We ask at which pressure the electronic permittivity of SiO2 (P3_121) reaches 2.719, within 0.020, and answer this with LDA calculations in Quantum ESPRESSO. Runs are available at 0, 3, 6, 9 and 12 GPa and at no other settings.

At 0 GPa, the starting point, the result is 2.541. Because the first run was already at a limit of the range and came out too low, the remaining choices all fall on one side. 6 GPa was next in line and produced 2.720. That result lies within the tolerance, and no further runs were needed. The search took two runs in total.